The target is a band gap of 1.9 eV for Al3InO6 (R3), with a tolerance of 0.1 eV. Runs with PBE in VASP are made at different values of the share of Al replaced by Ga until it is met. Calculations are available only at 0, 33.3, 66.7 and 100 %.

The initial run is made at 66.7 % and gives 2.4 eV. The target lies below this value. A second run at 100 % is needed to see which way the value moves. It returns 1.8 eV.

This result is within the tolerance. No further run is needed. Between the runs, the value would equal 1.9 eV at roughly 94.5 %.